The question is which of 12 crystals of space group I-42d reaches a band gap of 0.7 eV, with a tolerance of 0.1 eV. Candidates are calculated individually with PBEsol in FLEUR MaX-R8.1. Before the present calculations, each structure was relaxed with HSE06.

For each candidate, the mean atomic mass is available in advance:

| candidate | mean atomic mass (u) |
|---|---|
| GaAgTe2 | 108 |
| AlCuTe2 | 86 |
| AlAgTe2 | 98 |
| GaAlAs2 | 62 |
| AgBS2 | 46 |
| MgSiAs2 | 51 |
| ZnSnP2 | 62 |
| AlAuS2 | 72 |
| AlAuTe2 | 120 |
| Lu2GeTe | 138 |
| AlCuS2 | 39 |
| AlCuSe2 | 62 |

The candidates are crystals of space group I-42d. For such crystals of space group I-42d, earlier results link a higher mean atomic mass with a smaller band gap in most cases. The choice relies on this link.

The search starts with AlCuSe2, which gives 0.9 eV.

Above target. Next is AlAuS2, chosen for its higher mean atomic mass (72 u), with the result 0.7 eV.

This is within the tolerance. The search ends after two runs with this crystal.